At which biaxial strain in the (001) plane does CaWO4 (I4_1/a) attain a mean nearest-neighbour distance of 1.9051 Å (tolerance 0.0007 Å)? This is addressed with PBE calculations performed in VASP. Calculations are available only at the following settings: -3, -2, -1 and 0 %.

Starting at 0 %, the calculation returns 1.9194 Å. It is known that stretching a crystal usually moves its atoms apart. As the value so far is too high, the search moves to −2 %, which gives 1.9121 Å. The change was in the right direction but insufficient. Continuing to −3 % gives 1.9055 Å. This meets the target of 1.9051 Å within tolerance, and the search stops.